We look for a mean nearest-neighbour distance of 2.97 Å, within 0.04 Å, among 12 crystals that contain silver. Each candidate gets its own RPBE calculation in GPAW. The table lists the mean atomic mass of each candidate, which is already known:

```json
[
  {"candidate": "NaAgO", "structure": "half-Heusler", "mean atomic mass (u)": 48.95},
  {"candidate": "InAgO", "structure": "half-Heusler", "mean atomic mass (u)": 79.56},
  {"candidate": "LiAg2", "structure": "P-3m1", "mean atomic mass (u)": 74.23},
  {"candidate": "ZrAlAg2BO6", "structure": "R3m", "mean atomic mass (u)": 40.07},
  {"candidate": "AgAu2Sn", "structure": "F-43m", "mean atomic mass (u)": 155.13},
  {"candidate": "Ag2O", "structure": "Pn-3m", "mean atomic mass (u)": 77.25},
  {"candidate": "CuAgAu2Sn2", "structure": "Cmcm", "mean atomic mass (u)": 133.80},
  {"candidate": "AgPd2Sn", "structure": "F-43m", "mean atomic mass (u)": 109.86},
  {"candidate": "AgMo", "structure": "CsCl type", "mean atomic mass (u)": 101.91},
  {"candidate": "TiAlAgRu", "structure": "I-4m2", "mean atomic mass (u)": 70.95},
  {"candidate": "NaAgPdH4", "structure": "I-4m2", "mean atomic mass (u)": 34.47},
  {"candidate": "AgW", "structure": "CsCl type", "mean atomic mass (u)": 145.86}
]
```

For crystals that contain silver, mean atomic mass and mean nearest-neighbour distance mostly rise together in earlier results. A higher mean atomic mass thus points to a larger mean nearest-neighbour distance. This rule is limited to crystals that contain silver. First comes Ag2O. The calculated mean nearest-neighbour distance is 2.12 Å. This is too low. The next candidate should have a higher mean atomic mass. AgW, at 145.86 u, gives 2.80 Å. Since the result is too low, the next choice is AgAu2Sn, with a higher mean atomic mass of 155.13 u. The calculation gives 2.99 Å. This crystal meets the target. No further candidates are needed.